# Finding the biaxial strain in its plane that gives SiGeSn2Se8 (single layer) a set electron affinity

We sought the biaxial strain in its plane at which the electron affinity of SiGeSn2Se8 (single layer) reached 5.804 eV to within 0.020 eV, using PW91 calculations in GPAW 26.7.0. Only the settings 0, +1.2, +2.4 and +4.8 % were accessible to the calculations.

The first run, at 0 %, gave 5.636 eV.

Because the first run, at an extreme setting, already gave a value that was too low, the search could only move in one direction. +2.4 % came next and gave 5.806 eV.

That result lay close enough to the target of 5.804 eV, so no further runs were made.